Searching point defects in crystals that contain selenium for a target change in volume per atom

We look among 16 point defects in crystals that contain selenium for a change in volume per atom of -0.88 % within 0.20 %, calculating one candidate after another with r2SCAN+D3(BJ) in VASP.

From earlier calculations, the candidates have the following distances to the site's neighbours.

```
candidate   crystal structure                      defect  mean distance to neighbours (Å)
Se                     P3_121  As-doped, cell of 27 atoms                            2.424
HfTi4Se5S5               P3m1                    6.67% As                            2.519
HfSnSe3S                 P3m1  Br-doped, cell of 24 atoms                            2.883
ZrPtSe2S2                P3m1  As-doped, cell of 24 atoms                            2.668
W2Se3S                   P3m1  Sb-doped, cell of 24 atoms                            2.610
NbWSe2S2                P-6m2                    12.5% Sb                            2.886
Sb2Se3                   Pnma  Cl-doped, cell of 40 atoms                            2.907
PtSnSe4                  P2/m  Zr-doped, cell of 24 atoms                            2.702
ZrSe2               CdI2 type  Ti-doped, cell of 27 atoms                            2.588
NbSe2                P6_3/mmc   S-doped, cell of 24 atoms                            2.444
Pt3SnSe6S2               P3m1                    4.17% Cl                            2.561
NbWSe3S                  P3m1  Mo-doped, cell of 24 atoms                            2.540
ZrHf2Se4S2                 Cm  Cl-doped, cell of 27 atoms                            2.697
ZrSe3                  P2_1/m                    12.5% La                            3.019
HgSe                   P3_221  Te-doped, cell of 24 atoms                            2.676
GaInSe2                 P-6m2                    12.5% Pb                            2.827
```

For point defects in crystals that contain selenium, earlier results link a larger distance to the site's neighbours mostly to a larger change in volume per atom. The next candidate is picked accordingly.

Mo-doped NbWSe3S comes first and yields -0.02 %. Above the target, so a smaller distance to the site's neighbours is needed: S-doped NbSe2, at 2.444 Å, gives -0.75 %. The result meets -0.88 % within the tolerance, and this crystal is the one looked for.